Target: a maximum atomic spin moment of 2.1 μB, within 0.1 μB, among 16 films with (10-10) faces. Candidates were calculated one by one with PBEsol in GPAW 26.7.0. Earlier calculations give the mean nearest-neighbour distance of each candidate:

| candidate | crystal structure | film | mean nearest-neighbour distance (Å) |
|---|---|---|---|
| NbFe2(10-10) | P6_3/mmc | 8.1 Å | 2.441 |
| VCrSe2(10-10) | P-3m1 | 6.3 Å | 2.456 |
| MnBi(10-10) | NiAs type | 3.7 Å | 2.751 |
| Co2Cu(10-10) | P-3m1 | 10.7 Å | 2.392 |
| Fe2Si(10-10) | P-3m1 | 10.1 Å | 2.342 |
| FeCo(10-10) | R-3m | 5.7 Å | 2.392 |
| CrPtBiSb(10-10) | – | 7 Å, Bi at the surface | 2.699 |
| VPtSi(10-10) | P6_3/mmc | 3.6 Å | 2.461 |
| Mn3CrTe4(10-10) | P-3m1 | 7.1 Å | 2.716 |
| FePd(10-10) | NiAs type | 6.9 Å | 2.559 |
| V3AsP2(10-10) | – | 8 Å, As at the surface | 2.343 |
| CrFeTe2(10-10) | P-3m1 | 3.5 Å | 2.628 |
| CrTe(10-10) | NiAs type | 3.5 Å | 2.748 |
| TaV3C2(10-10) | – | 10 Å, Ta at the surface | 2.010 |
| Ga2Fe5Ge3(10-10) | – | 7 Å, Ga at the surface | 2.374 |
| Mn3Sb2As(10-10) | – | 10 Å, As at the surface | 2.598 |

Among earlier results for films with (10-10) faces, those with a larger mean nearest-neighbour distance mostly have a larger maximum atomic spin moment, which guides the choice here.

For FeCo(10-10), the first candidate, the maximum atomic spin moment is 2.8 μB. The result is above the target, so we moved to V3AsP2(10-10), whose mean nearest-neighbour distance is smaller at 2.343 Å. It gives 0.4 μB. From the last two runs, a linear estimate points to a mean nearest-neighbour distance of about 2.378 Å. Ga2Fe5Ge3(10-10), with 2.374 Å, is closest among the rest and yields 2.1 μB. This is the crystal sought, so the search ends here.